To find the pressure that brings the density of HgSnTeSe (Ima2) to 7.822 g/cm³ within 0.070 g/cm³, a series of PET-MAD-S 1.6 calculations was run in UPET. Calculations are, however, available only at 0, 1.5, 3 and 6 GPa, so the answer must be drawn from these settings alone.

The calculation at 0 GPa returns 7.327 g/cm³.

Because pressure raises the density, a value that is too low indicates which side of the range to explore. The next run, at 1.5 GPa, yields 7.836 g/cm³. This agrees with the target of 7.822 g/cm³ to within the tolerance, and the search ends after two runs.